Task: among 11 crystals of space group R-3m that contain oxygen, find one whose band gap is 0.82 eV, within 0.20 eV. The band gap comes from mBJ calculations in VASP, done one at a time. The structures were relaxed with a different method, r2SCAN, before these calculations.

The known mean atomic masses of the candidates are listed below.

```
candidate,mean atomic mass (u)
InAg7O4,78
MgHgO2,64
Sr3Ta2O8,58
K2CaC2O6,22
Sr2HgB2O6,45
GaCuO2,41
Ca2HgB2O6,36
Zn2AlGa3O8,35
Ba2HgB2O6,54
Sr3As2O8,42
NaAg7O4,70
```

The search relies on a trend seen in earlier results for crystals of space group R-3m that contain oxygen. Those with a higher mean atomic mass mostly have a smaller band gap.

The first candidate is K2CaC2O6. Its band gap comes out as 6.71 eV.

That is too high, so the next candidate has a higher mean atomic mass: NaAg7O4, with 70 u. It gives 1.06 eV.

A linear estimate through the last two points gives a mean atomic mass of about 72 u. The nearest candidate still untried is InAg7O4, at 78 u, and it gives 0.87 eV.

The result meets the target value 0.82 eV. This crystal is the one sought, found after three runs.